## Finding the biaxial strain in the (001) plane that gives CoGe2 (rutile) a wanted density of states near the Fermi level

For CoGe2 (rutile), we search for the biaxial strain in the (001) plane that yields a density of states near the Fermi level of 0.465 states/eV per atom, allowing a deviation of 0.006 states/eV per atom. Each trial is a calculation with r2SCAN+SOC in the unnamed code. The structures used here were not relaxed with the same method but had been relaxed beforehand with r2SCAN. Runs can be made at 0, +1, +2 and +3 %, but not at values in between or beyond these.

At 0 %, the initial run gives a value of 0.440 states/eV per atom. An extreme setting was used for the first run, and the value it produced is too low. This leaves settings on one side only, and the natural next step is +2 %. That run gives 0.499 states/eV per atom.

Drawing a straight line through the two latest results, we expect the target near +0.8 %. We therefore run at +1 %, the closest setting available, and obtain 0.463 states/eV per atom. The result is close enough to the target value of 0.465 states/eV per atom to fall within the tolerance, and the search is complete after three runs.